Task: find which of 13 films that contain magnesium has an ionisation energy of 7.074 eV, within 0.100 eV. The ionisation energy is calculated for one candidate at a time with LDA in SIESTA. The band gap of every candidate is known from earlier calculations and is listed below.

\begin{tabular}{lrrr}
\hline
candidate & crystal structure & film & band gap (eV) \\
\hline
MgZn3O4(11-20) & P3m1 & 4.8 Å & 2.126 \\
Ca3Mg2Cl10(001) & – & 10 Å, Mg at the surface & 4.805 \\
MgCdTe2(11-20) & P3m1 & 6.9 Å & 2.292 \\
Mg4CdO5(010) & Immm & 4.3 Å & 2.369 \\
Mg2ZnCdO4(001) & – & 12 Å, Cd at the surface & 0.644 \\
MgGeAs2(110) & I-42d & 6.3 Å & 0.420 \\
MgZnSe2(10-10) & P6\_3mc & 10.8 Å & 1.794 \\
CaMgS2(10-10) & R-3m & 5.6 Å & 2.113 \\
Mg2Zn3F10(001) & – & 8 Å, Mg at the surface & 4.444 \\
MgO(110) & rock salt & 18.0 Å & 2.243 \\
MgZnO2(110) & P4/mmm & 4.2 Å & 1.589 \\
MgCdS2(11-20) & P3m1 & 4.0 Å & 3.110 \\
Mg4Se3S(11-20) & R3m & 6.2 Å & 2.700 \\
\hline
\end{tabular}

In earlier results on films that contain magnesium, band gaps and ionisation energies mostly rise together, a larger band gap going with a higher ionisation energy. The search relies on this. CaMgS2(10-10) comes first and gives 4.528 eV. Since the value is too low, the next candidate is Mg2Zn3F10(001), whose band gap is larger (4.444 eV). Result: 7.092 eV. The crystal therefore meets the target 7.074 eV, which completes the search.